Using r2SCAN+D3(BJ) in GPAW, I calculated the minimum direct gap for one candidate at a time, to find which of 9 crystals that contain gallium reaches 0.6 eV within 0.1 eV.

For each candidate, the volume per atom has been calculated previously and is given in the following table.

```
candidate   structure  volume per atom (Å³)
AlGa2As3        I-4m2                22.611
Al2GaAs2P       I-4m2                21.822
AlGa3P4            Cm                20.313
Ga3CuP2S2       P-4m2                19.406
ZnGa2S4           I-4                20.587
GaInSbP          P3m1                26.797
AlGa3Sb4         P3m1                28.450
Ga3CuP2Te2      P-4m2                23.301
Ga4Te3Se         P3m1                28.817
```

The search was guided by a trend seen in earlier results for crystals that contain gallium, namely that a larger volume per atom mostly comes with a smaller minimum direct gap.

The first calculation, for AlGa3P4, gave 2.2 eV. To bring the value down, the next crystal needed a larger volume per atom. I took GaInSbP, with 26.797 Å³, and the result was 0.4 eV. Since this falls short of the target, I turned to a crystal with a smaller volume per atom, namely Ga3CuP2Te2 (23.301 Å³), and obtained 0.6 eV. This is the crystal sought. The search took three runs in total.